### Looking through crystals that contain gallium for a crystal of the right minimum direct gap

Out of 10 crystals that contain gallium, which one has a minimum direct gap of 1.2 eV, to within 0.1 eV? I calculated the candidates one by one with G0W0@PBE in VASP. All structures used here come from an earlier relaxation with r2SCAN.

As a guide, the mean atomic mass of all candidates is listed here.

```
candidate	mean atomic mass (u)
Ga3InP4 (P3m1)	55.99
AlGaIn2P4 (P-4m2)	56.28
GaAs (R-3m)	72.32
Al2Ga4As3P3 (Pm)	54.21
GaBN2 (P3m1)	27.14
GaAlSb2 (P3m1)	85.06
GaHO2 (Pmn2_1)	25.68
GaInCu2O4 (P-3m1)	46.95
AlGa2AsP2 (P3m1)	50.55
Ga2HgS4 (I-4)	66.90
```

Earlier results for crystals that contain gallium suggest that a higher mean atomic mass usually goes with a smaller minimum direct gap, and we use that to guide the choice.

1. Starting with AlGa2AsP2, the calculated minimum direct gap is 2.2 eV.
2. Since the result is too high, I moved to a crystal with a higher mean atomic mass, namely Ga2HgS4 (66.90 u), which gives 2.6 eV.
3. Against the trend, Ga2HgS4 ends up further from the target. That means the mean atomic mass does not account for everything. Since the result is too high, I moved to a crystal with a higher mean atomic mass, namely GaAlSb2 (85.06 u), which gives 0.7 eV.
4. That falls short, so the next candidate is GaAs, with a lower mean atomic mass of 72.32 u. Its result is 1.3 eV.

That does it: GaAs gives 1.3 eV, close enough to 1.2 eV. The search took four runs.